We look for a crystal among 14 crystals of space group P-6c2 whose lattice parameter a is 7.02 Å, within 0.02 Å. The lattice parameter a is calculated with PBE+U, using VASP, for one candidate after the other. The table below lists the mean atomic mass of each candidate, which is already known.

<table>
<tr><th>candidate</th><th>mean atomic mass (u)</th></tr>
<tr><td>BaCrSi3O9</td><td>29.83</td></tr>
<tr><td>KMnAs3O9</td><td>33.06</td></tr>
<tr><td>KMnZn3F9</td><td>32.94</td></tr>
<tr><td>RbCoHg3F9</td><td>65.51</td></tr>
<tr><td>RbBe3NiF9</td><td>24.44</td></tr>
<tr><td>CsVSi3O9</td><td>29.44</td></tr>
<tr><td>SrVGe3O9</td><td>35.75</td></tr>
<tr><td>VTlGe3O9</td><td>44.09</td></tr>
<tr><td>TaCr3TlO9</td><td>48.95</td></tr>
<tr><td>RbCoP3O9</td><td>27.24</td></tr>
<tr><td>CsNiP3O9</td><td>30.61</td></tr>
<tr><td>RbCaV3O9</td><td>30.17</td></tr>
<tr><td>NaBe3NiF9</td><td>19.98</td></tr>
<tr><td>RbFeAs3O9</td><td>36.43</td></tr>
</table>

Earlier results for crystals of space group P-6c2 show that those with a higher mean atomic mass mostly have a larger lattice parameter a. We use this to guide the choice of the next candidate.

1. For TaCr3TlO9, the first candidate, the calculated lattice parameter a is 7.21 Å.
2. Too high. The next choice is VTlGe3O9, with a lower mean atomic mass of 44.09 u, and it yields 7.02 Å.

Since this is close enough to 7.02 Å, we have found the crystal and stop here after two runs.